We look for the share of Zr replaced by Sn at which ZrO2 (P4_2/nmc) has a lattice parameter c of 5.30 Å. A deviation of up to 0.02 Å is accepted. Each run is a rigid-ion Morse calculation with LAMMPS. The list of possible settings is fixed: 25, 50, 75 and 100 %. Runs at other settings are not possible.

Run 1 is at 25 % and gives 5.11 Å. Run one sat at the edge of the available settings. The value it gave was too low. So the search can only move one way from here. Next up is 75 %, which gives 5.29 Å. This matches 5.30 Å within the tolerance. No further runs are needed.